Among 13 crystals of space group Pm that contain sulfur, one with a mean nearest-neighbour distance of 2.5076 Å (tolerance 0.0200 Å) is sought. The mean nearest-neighbour distance is calculated candidate by candidate using LDA in CP2K. Each candidate's mean atomic mass is available beforehand and is given in the table.

| candidate | mean atomic mass (u) |
|---|---|
| Sn6Te2Se3S | 103 |
| Al4TeSeS2 | 47 |
| Sn2Sb4Te5S3 | 104 |
| BiSbTe2S | 124 |
| Zn2CdHgSeS3 | 77 |
| Cd4TeSe2S | 96 |
| Hg4Te2SeS | 146 |
| ScNi6C2S2 | 44 |
| Ge6Te2Se3S | 80 |
| Mo4Te7S | 109 |
| Al4Te2SeS | 59 |
| Mo2TeSe2S | 85 |
| Pb6Te2Se3S | 147 |

The choice is guided by earlier results for crystals of space group Pm that contain sulfur: in these, the mean nearest-neighbour distance is mostly larger where the mean atomic mass is higher.

Starting with BiSbTe2S, the result is 2.8286 Å.

The value is above the target. The next candidate has a lower mean atomic mass: Mo2TeSe2S, at 85 u, which gives 2.5032 Å.

This is the crystal being sought, so the search ends here.